At which share of Al replaced by B the volume per atom of AlN (wurtzite) reaches 9.3 Å³, within 0.2 Å³, is determined below by a series of PBEsol calculations in VASP 6.6.1. The available runs are restricted to the settings 0, 25, 50, 75 and 100 %.

A first calculation at 100 % gives 5.9 Å³.

Because the initial run was made at the extreme setting and its value was too low, the search could continue in one direction only. At 75 % the value is 7.0 Å³.

From the last two runs, a linear estimate puts the target at approximately 23 %. The next run is therefore at 25 %, the nearest setting available, and gives 9.3 Å³.

This meets the target within the tolerance, and the search is concluded.